Selecting among crystals of four elements by their elastic constants C12

The aim is to find, among 8 crystals of four elements, one with an elastic constant C12 of 111.1 GPa to within 1.0 GPa. I compute the elastic constant C12 for one candidate at a time using CHGNet 0.3.0 in the chgnet package.

From earlier calculations, I have the following values of volume per atom for the candidates.

| candidate | volume per atom (Å³) |
|---|---|
| MgMoPb2O6 (I4/m) | 13.148 |
| MgZn4CdO6 (P3m1) | 13.110 |
| NaLuCo4O8 (F-43m) | 10.769 |
| Cs3ScV2O8 (P-3m1) | 18.831 |
| Ba2VNiO6 (P4/mmm) | 13.035 |
| SrCaAl2O6 (P4/mmm) | 10.903 |
| LaHf2CuO6 (P4/mmm) | 13.690 |
| KLaSn2O6 (P4/mmm) | 13.905 |

For crystals of four elements, earlier results indicate that the elastic constant C12 is mostly lower where the volume per atom is larger. This guides my choice.

I begin with Ba2VNiO6 and find an elastic constant C12 of 109.8 GPa. With the result below the target, I move to SrCaAl2O6, whose volume per atom of 10.903 Å³ is smaller. The calculation gives 111.3 GPa. This crystal matches the target of 111.1 GPa within the tolerance, so it is the one I was looking for. The search took two runs.